The minimum direct gap of ZnGeP2 (I-42d) is to be brought to 1.436 eV, within 0.020 eV. The required strain along [110] under uniaxial stress is found by runs with r2SCAN, done in VASP. Available settings: 0, +1, +2 and +3 %. No other settings can be run.

The first run is made at 0 %. It gives 1.631 eV. Too high a value was returned by the first run. That run had been made at an extreme setting. For this reason the remaining candidates all lie on one side, and +2 % is taken next. The result is 1.438 eV. This lies within the tolerance of the target. The search is finished after two runs.